To find the biaxial strain in the (110) plane at which TiN (rock salt) has a volume per atom of 9.46 Å³, within 0.03 Å³, a series of MEAM calculations was run in LAMMPS. Runs can be performed at -2, -1, 0, +1 and +2 %, and at no settings in between.

The search begins at 0 %, with a result of 9.54 Å³. At this point the result is too high. It is known that stretching a crystal usually gives it more volume. This points the search toward -2 %, where the value is 9.29 Å³. A linear estimate from the last two results places the target near -0.6 %, so the next run is at -1 %, the closest available setting. It yields 9.41 Å³. Both neighbouring settings, -1 % and 0 %, miss the tolerance, although the target of 9.46 Å³ lies between their results. The search therefore reports -1 % as the closest, with 9.41 Å³. Interpolating linearly between the two results gives an estimate of about -0.6 %.